Finding the right share of As replaced by P for the lattice parameter a of ScAs (rock salt)

To find the share of As replaced by P at which ScAs (rock salt) has a lattice parameter a of 5.201 Å (within 0.008 Å), I did a series of LDA runs with CP2K. The set-up only allows runs at 0, 25, 50, 75 and 100 %, so I can't check any intermediate values.

To begin with I did a run at 0 % and got 5.361 Å. The first run used a setting at one end of the range, and its result was too high. That leaves only the settings on one side, so I tried 25 % next, which gave 5.323 Å. That was the right direction but not far enough. Continuing to 75 % gave 5.245 Å. The last step helped but fell short, so the next run went further, to 100 %. The result was 5.206 Å. That falls within the tolerance, so no further runs were needed.